The task is to find the pressure at which GaBiTeSe2 (P3m1) has a density of 6.929 g/cm³, within 0.010 g/cm³, using r2SCAN+D3(BJ) in VASP. The choice is limited to 0, 0.5, 1 and 1.5 GPa, since runs are possible only there.

Starting at 0.5 GPa, the value is 7.030 g/cm³.

0 GPa comes next and gives 6.929 g/cm³. It was chosen because the value so far is too high and pressure raises the density. This meets the target of 6.929 g/cm³ within the tolerance after two runs.